**Screening crystals of space group P-43m for a target Debye temperature**

Among 11 crystals of space group P-43m, a crystal with a Debye temperature of 487 K, within 10 K, was sought. Candidates were calculated one after another using PBEsol in the unnamed plane-wave code.

For each candidate, volume per atom was available from earlier calculations and is shown here.

```
candidate    volume per atom (Å³)
Sc4Au4Ge3Sn                 20.40
FeCu3S4                     18.14
Ga4PN3                      13.34
Ti4Pt4SiGe3                 17.11
Be4Se3O                     13.88
Zr4PdPt3Ge4                 19.13
Be4SO3                       8.54
Sc4Pd3PtSb4                 20.81
Hf4PdPt3Ge4                 18.91
Ti4PdPt3Ge4                 17.21
Ti4Co4SbAs3                 14.74
```

In earlier results for crystals of space group P-43m, a lower Debye temperature was mostly found where the volume per atom was larger. This trend guided the search.

Be4SO3 was calculated first and gave 1024 K.

Since the last result exceeded the target, Ti4Pt4SiGe3 was tried next, as its volume per atom of 17.11 Å³ was larger. It gave 337 K.

The last two results, joined by a straight line, suggested a volume per atom of about 15.24 Å³. The next run was therefore for Ti4Co4SbAs3, at 14.74 Å³, and gave 482 K.

The tolerance was met with this crystal, and the search ended.